### Which of the crystals that contain nitrogen comes closest to the wanted maximum zone-centre phonon frequency without LO shift

Candidates from a set of 8 crystals that contain nitrogen are calculated in turn, with HSE06 in the unnamed plane-wave code, until one has a maximum zone-centre phonon frequency without LO shift within 10.00 cm⁻¹ of 406.91 cm⁻¹.

The mean nearest-neighbour distance of each candidate is known from earlier calculations and is listed below.

| candidate | structure | mean nearest-neighbour distance (Å) |
|---|---|---|
| GaN | rock salt | 2.10 |
| Ti4C3N | Pm-3m | 2.14 |
| GaN | wurtzite | 1.95 |
| Sc3InN | Pm-3m | 2.41 |
| InNi3N | Pm-3m | 2.07 |
| AlGa4InN6 | Cmmm | 2.07 |
| Y3InN | Pm-3m | 2.60 |
| Er3InN | Pm-3m | 2.57 |

The choice is guided by earlier results for crystals that contain nitrogen. In these, a larger mean nearest-neighbour distance mostly accompanies a lower maximum zone-centre phonon frequency without LO shift.

1. Starting with InNi3N, the result is 560.46 cm⁻¹.
2. To bring the value down, a candidate with a larger mean nearest-neighbour distance is taken: Ti4C3N, at 2.14 Å. The result is 632.11 cm⁻¹.
3. The rule of thumb fails for Ti4C3N, whose result moved away from the target. The mean nearest-neighbour distance is therefore only a partial guide, and the search continues. Since the value is too high, the search moves to a larger mean nearest-neighbour distance. Sc3InN, with 2.41 Å, gives 478.30 cm⁻¹.
4. The last two results, taken on a straight line, point to a mean nearest-neighbour distance near 2.54 Å. The next candidate is therefore Er3InN, at 2.57 Å, which gives 406.48 cm⁻¹.

The result matches the target of 406.91 cm⁻¹ within the tolerance. This crystal is the one looked for.